We search 13 films with (11-20) faces for a crystal with an ionisation energy of 6.708 eV, accepting deviations up to 0.200 eV. Each candidate is calculated separately with HSE06@PBE in GPAW 26.7.0. The structures used here were not relaxed in the present calculations but had previously been relaxed with PBE.

For each candidate, the band gap is already known from previous calculations, as the table shows.

| candidate | crystal structure | film | band gap (eV) |
|---|---|---|---|
| LaBiS3(11-20) | P3m1 | 9.2 Å | 2.742 |
| Al2AsP(11-20) | P3m1 | 9.9 Å | 2.350 |
| SrMoGeO6(11-20) | P312 | 10.3 Å | 4.129 |
| LiHF2(11-20) | R-3m | 9.1 Å | 9.601 |
| CaBe2CS(11-20) | P3m1 | 3.4 Å | 1.758 |
| MgZn2SeS2(11-20) | P3m1 | 5.9 Å | 3.490 |
| InAlSb2(11-20) | R3m | 6.8 Å | 0.640 |
| Sr2SO(11-20) | R-3m | 5.9 Å | 2.527 |
| BaSrO2(11-20) | R-3m | 9.6 Å | 2.795 |
| HgAs2O6(11-20) | P-31m | 9.9 Å | 3.160 |
| MgCdSeS(11-20) | P3m1 | 8.4 Å | 2.942 |
| InBSbP(11-20) | P3m1 | 3.9 Å | 1.459 |
| AlGaO3(11-20) | R-3 | 9.9 Å | 3.884 |

Earlier results for films with (11-20) faces show that those with a larger band gap mostly also have a higher ionisation energy, and this guides the choice of the next candidate. The first candidate is InBSbP(11-20), for which the ionisation energy comes out as 5.469 eV. Since the result lies below the target, we turn to a crystal with a larger band gap, namely LaBiS3(11-20) at 2.742 eV. It gives 5.712 eV. To raise the value toward the target, a crystal with a larger band gap is chosen next: AlGaO3(11-20), at 3.884 eV, which gives 8.413 eV. From the last two results on a straight line, the target lies at about 3.163 eV in band gap. The run on HgAs2O6(11-20) (3.160 eV) gives 8.224 eV. To bring the value down toward the target, a crystal with a smaller band gap is chosen next: BaSrO2(11-20), at 2.795 eV, which gives 3.985 eV. Because the last result is too low, we move to MgCdSeS(11-20), whose band gap of 2.942 eV is larger. The calculation yields 6.661 eV. With this value inside the tolerance, the crystal sought has been found, and the search ends after six runs.